In this example we wanted to know at which strain along [001] under uniaxial stress the volume per atom of Nb2VN3 (Cm) reached 10.399 Å³, within 0.008 Å³. We answered this with PBE calculations in VASP. We restricted ourselves to 0, +1, +2 and +3 %, because no calculations could be carried out at any other setting.

The first run, at 0 %, gave 10.229 Å³. At this point the value was too low. We knew that stretching a crystal usually gives it more volume, so we chose +2 % as the next setting, on the side that this pointed to. It gave 10.341 Å³. From the last two points, a straight line gave about +3.0 % for the target. The nearest available setting was +3 %. It gave 10.397 Å³. This met the target of 10.399 Å³ within the tolerance, so we stopped.